This search asks which biaxial strain in the (001) plane gives Al4SnO8 (C2/m) a density of 4.252 g/cm³, with a tolerance of 0.009 g/cm³. The answer comes from a series of calculations with SevenNet-0 in SevenNet 0.13.0. Only -1.5, -0.75, 0, +0.75 and +1.5 % are available as settings for the runs, and any answer must be chosen from among them.

To get started, we calculate at 0 % and obtain 4.163 g/cm³. With a value that is too low, we can use what physics tells us to pick the next setting. In this case stretching a crystal usually lowers its density, which points toward -1.5 %, and that setting gives 4.251 g/cm³. The result lies within the tolerance, which means the search is finished. Reaching 4.252 g/cm³ took two runs.